I want the strain along [001] under uniaxial stress that brings the transverse strain of V5SiB2 (I4/mcm) to 0.417 %, within 0.040 %, and I find it through r2SCAN calculations in VASP 6.6.1. Only the following settings can be used for a run: -2, -1, +1 and +2 %.

Starting at +2 %, I get -0.382 %.

The value so far is too low. Since a crystal that is stretched in one direction usually shrinks across it, I moved to -1 %, which gave 0.202 %.

The straight line through the last two results crosses the target at about -2.1 %. At the nearest setting, -2 %, I get 0.412 %.

The search is complete after three runs, as the result falls within the tolerance.